### Which of the films with (11-20) faces has the wanted ionisation energy

Aim: among 12 films with (11-20) faces, find one with an ionisation energy of 4.515 eV, within 0.090 eV. Candidates are calculated one by one with SCAN in VASP. Relaxation of the structures was done earlier with PBE, not with the method used here.

Earlier calculations give the band gap of each candidate:

```
candidate	crystal structure	film	band gap (eV)
Al2AsP(11-20)	R3m	7.9 Å	1.57
Mg2ZnCdO4(11-20)	P3m1	6.7 Å	1.93
LaLu2ScO6(11-20)	–	8 Å, Sc at the surface	3.16
BeSnAs2(11-20)	R3m	8.0 Å	0.50
KBrO3(11-20)	R3m	12.1 Å	4.56
MgZnSeS(11-20)	P3m1	6.1 Å	3.13
LaLu2YO6(11-20)	–	8 Å, Y at the surface	3.13
Al2In3As4P(11-20)	R3m	4.2 Å	1.99
Ge(11-20)	P6_3/mmc	12.2 Å, H-capped	1.02
YAlO3(11-20)	R-3c	10.6 Å	4.55
LaLu2AlO6(11-20)	–	8 Å, Al at the surface	4.18
LaCuSO(11-20)	P-6m2	8.0 Å	2.03
```

Earlier results for films with (11-20) faces show that a larger band gap mostly goes with a higher ionisation energy, which guides the choice.

The first candidate, MgZnSeS(11-20), gives 6.302 eV.

To come down, the next choice is Ge(11-20), whose band gap of 1.02 eV is smaller. It gives 4.525 eV.

This crystal fits the target, so the search stops here.